Calculations with PBEsol in SIESTA 5.4.2 were used to determine at which pressure the lattice parameter a of LaScO3 (P3m1) comes to 3.6779 Å, within 0.0020 Å. Runs are available at 0, 1.5, 3 and 4.5 GPa and at no other settings, which means the setting in question can only be one of these.

At 0 GPa, the first value obtained is 3.6907 Å. It is known that pressure usually shortens the lattice parameters. With the current value too high, this pointed the search toward 3 GPa, and the run there gave 3.6730 Å.

A linear estimate from the last two results places the target near 2.2 GPa. The closest setting available is 1.5 GPa, where the value is 3.6816 Å. The settings 1.5 GPa and 3 GPa sit next to each other and their results enclose 3.6779 Å, but both fall outside the tolerance. Of the two, 1.5 GPa comes closest, at 3.6816 Å. A straight line drawn between the results meets the target at roughly 2.1 GPa.